# Screening crystals that contain selenium by Debye temperature

We searched 14 crystals that contain selenium for one with a Debye temperature of 220.05 K, within 10.00 K, computing the Debye temperature of each candidate in turn with PET-OMAD-S in UPET. From earlier calculations, the candidates have the following values of mean nearest-neighbour distance.

```
candidate,structure,mean nearest-neighbour distance (Å)
Cd5HgSeS5,P3m1,2.5363
GaCuSe2,I-42d,2.3945
Zn2TeSe,P-4m2,2.5066
Ga2CuPSe2,I-4m2,2.3617
Mg6WSeO12,R-3,1.9077
SnSeO4,Cmmm,2.0371
GeSnSe4,I-4,2.4041
Mg3BeSeS3,R3m,2.3296
In2CuAgSe4,I-4,2.4757
BeCdSeS,P3m1,2.2571
Cd4Te3Se,Cm,2.7268
ZnGaInSe4,I-4,2.4587
CdPb3Se4,Pm-3m,3.0002
Na2In2Se3S,Cm,2.7655
```

The choice is guided by earlier results for crystals that contain selenium, in which a larger mean nearest-neighbour distance mostly came with a lower Debye temperature.

1. We started with GaCuSe2, which gives 264.93 K.
2. Too high, so a larger mean nearest-neighbour distance was needed next. In2CuAgSe4, with a mean nearest-neighbour distance of 2.4757 Å, yields 186.87 K.
3. A linear estimate from the last two results points to a mean nearest-neighbour distance of about 2.4412 Å. Among those left, ZnGaInSe4 (2.4587 Å) is closest, with a result of 226.85 K.

The result falls within the tolerance, so this is the crystal the search was looking for.